**Which of the crystals that contain tin has the Young's modulus we are after?**

Which of 14 crystals that contain tin has a Young's modulus of 167.40 GPa, within 5.00 GPa? To find out, we calculate the Young's modulus with PET-OMat-S in UPET 0.3.1, one candidate at a time.

The volume per atom of every candidate is known from previous calculations. Here they are:

| candidate | structure | volume per atom (Å³) |
|---|---|---|
| VNi2Sn | Heusler | 13.77 |
| Ge3Sn3N8 | C2 | 13.49 |
| CaHfAg2Sn4 | P4/mmm | 23.20 |
| GeSnPb | Imm2 | 34.46 |
| Sn5C3 | Cm | 20.89 |
| Cd2Sn2TeSe3 | Pmmm | 27.06 |
| HfSn3C4 | P-43m | 16.48 |
| SiGe2Sn | P-4m2 | 25.69 |
| Ge4SnTe4S | Cm | 28.11 |
| Mg4CdSnO6 | P-3m1 | 11.34 |
| Ca2SnPI3 | P4/mmm | 34.54 |
| GeSnAsP | Cm | 22.00 |
| Cr3Fe3Sn2 | P-6m2 | 14.04 |
| CuAg2Sn | P3m1 | 18.59 |

Previous results give us a rule of thumb for crystals that contain tin. When their volume per atom is larger, their Young's modulus is mostly lower, and this guides the choice.

The first candidate is GeSnAsP, with a Young's modulus of 71.08 GPa.

The value lies below the target. A crystal with a smaller volume per atom should help, so Mg4CdSnO6 (11.34 Å³) is next, giving 164.87 GPa.

With this result, the search is over: this is the crystal we wanted, found after two runs.